# Matching a target electronic permittivity within a set of crystals of three elements

In this example we have 9 crystals of three elements and want to find one whose electronic permittivity is 2.99, within 0.20. The electronic permittivity is calculated for one candidate at a time, using PBEsol in VASP 6.6.1.

The band gap of each candidate is already known from earlier calculations, and the table below lists it.

| candidate | structure | band gap (eV) |
|---|---|---|
| Ba3PbSe4 | Pm-3m | 1.54 |
| Ca4Te3Se | Pm-3m | 1.45 |
| Cs2NiF6 | Fm-3m | 1.64 |
| Y2InN3 | Immm | 1.19 |
| Cs3AlF6 | Fm-3m | 6.48 |
| K2TeO3 | P-3 | 3.45 |
| AlInO3 | R-3 | 2.58 |
| Ti2N2O | Cmc2_1 | 2.10 |
| Li3AlH6 | R-3 | 3.37 |

Earlier work on crystals of three elements shows a trend that helps here, since a larger band gap tends to come with a lower electronic permittivity. Following this trend, we can pick the next candidate more sensibly. A first calculation for Ti2N2O gives 6.03. Since the result is too high, the next candidate should have a larger band gap. K2TeO3, at 3.45 eV, gives 2.91. With this result we have found the crystal we were after, and no further calculations are needed. In total, the search for 2.99 took two runs.